## Finding the share of Sn replaced by Si that gives YMn6Ge2Sn4 (P6/mmm) a chosen net spin moment per atom

The question is this. At which share of Sn replaced by Si does the net spin moment per atom of YMn6Ge2Sn4 (P6/mmm) reach 0.934 μB, within 0.004 μB? We answer it with calculations using PW91 in FLEUR. The crystal structures were relaxed beforehand with PBE, a different method from the one used for these values. Only a fixed set of settings can be run: 0, 25, 50, 75 and 100 %.

The first run, at 100 %, gives 0.854 μB. The opening run, at one extreme of the settings, fell short of the target. Because of this, only settings on one side are left. We try 75 % next and obtain 0.875 μB. A straight line through the last two runs reaches the target at about 5 %. The nearest available setting is 0 %, which gives 0.943 μB. One side of the target is covered by 0 %, the other by 75 %. The next run, at 50 %, sits between them and gives 0.902 μB. Since the target falls between the values at 0 % and 50 %, we try 25 %, a setting in between. The result is 0.922 μB. The settings 0 % and 25 % are neighbours, and the target of 0.934 μB lies between their results. Neither result is within the tolerance, though. The closest is 0 %, with 0.943 μB. A straight line between the two results reaches the target at about 11 %.